Finding a target mean nearest-neighbour distance among crystals that contain silver

We look among 11 crystals that contain silver for one with a mean nearest-neighbour distance of 2.8656 Å, within 0.0200 Å. The mean nearest-neighbour distance is calculated with PBEsol in VASP, one candidate after another.

As a guide, the following table lists the known mean atomic mass of each candidate.

| candidate | mean atomic mass (u) |
|---|---|
| TbCoAgB2 (I-4m2) | 69.5 |
| Co2Ag (P4/mmm) | 75.2 |
| InAgTeSe (I2_12_12_1) | 107.3 |
| BaAg2SnSe4 (I222) | 98.5 |
| Ag3Sb (Pmmn) | 111.3 |
| AlCo2Ag (Heusler) | 63.2 |
| Ag5Pt (P-3m1) | 122.4 |
| Li2CdAg3 (P-3m1) | 75.0 |
| Cs2AgBiI5Br (I4mm) | 129.7 |
| NbAgS3 (R3c) | 59.4 |
| Li2Al3AgTe6 (P31m) | 80.7 |

To guide the choice, we rely on earlier results for crystals that contain silver: in these, a higher mean atomic mass is mostly found together with a larger mean nearest-neighbour distance. The first candidate is Cs2AgBiI5Br. Its mean nearest-neighbour distance is 3.1308 Å. The result lies above the target, and we therefore turn to a crystal with a lower mean atomic mass: Ag3Sb, whose mean atomic mass is 111.3 u. It gives 2.9169 Å. A linear estimate based on the last two points places the target at a mean atomic mass of roughly 106.9 u. We therefore calculate InAgTeSe, whose mean atomic mass of 107.3 u is closest, and obtain 2.6558 Å. The search ends here without a match. Taken together, the results so far and the rule that guided the search place the wanted crystal at a mean atomic mass between 107.3 u and 111.3 u. However, none of the candidates still untried falls in that interval. The nearest result came from Ag3Sb, with 2.9169 Å.